Which of these 11 crystals with the fluorite structure that contain hydrogen has a minimum optical phonon frequency of 1025 cm⁻¹, within 20 cm⁻¹? The minimum optical phonon frequency is calculated with r2SCAN in VASP, one candidate at a time. The table below lists the mean nearest-neighbour distance of each candidate, as found in earlier calculations.

| candidate | mean nearest-neighbour distance (Å) |
|---|---|
| VH2 | 1.8147 |
| AcH2 | 2.5607 |
| BaH2 | 2.7395 |
| TiH2 | 1.9097 |
| ScH2 | 2.0660 |
| ErH2 | 2.2340 |
| LaH2 | 2.4513 |
| SrH2 | 2.5375 |
| TaH2 | 1.9554 |
| YH2 | 2.2509 |
| ZrH2 | 2.0779 |

Earlier results for crystals with the fluorite structure that contain hydrogen show that those with a larger mean nearest-neighbour distance mostly have a lower minimum optical phonon frequency. This helps decide which candidate to try next. We start with ScH2, which gives 997 cm⁻¹. Too low. We move to a smaller mean nearest-neighbour distance and try TaH2 (1.9554 Å), which gives 1044 cm⁻¹. That matches the target of 1025 cm⁻¹, so the search ends here.